Finding the strain along [0001] under uniaxial stress for a target uniaxial stress in ScAlInN3 (P3m1)

For ScAlInN3 (P3m1), the uniaxial stress depends on the strain along [0001] under uniaxial stress. This search finds the strain along [0001] under uniaxial stress that gives a uniaxial stress of -1.301 GPa, within 0.300 GPa. The calculations are done with PBEsol in VASP 6.6.1. Only the settings -2.4, -1.2, +1.2 and +2.4 % are available for runs.

The starting setting is +1.2 %. The calculated value there is 1.707 GPa. The current value is too high. It is known that more stretching needs more tensile stress. The search therefore moves to -1.2 %, which gives -1.444 GPa. The target of -1.301 GPa is reached within the tolerance. The search stops after two runs. The exact target of -1.301 GPa corresponds to about -1.09 %, interpolated from the runs.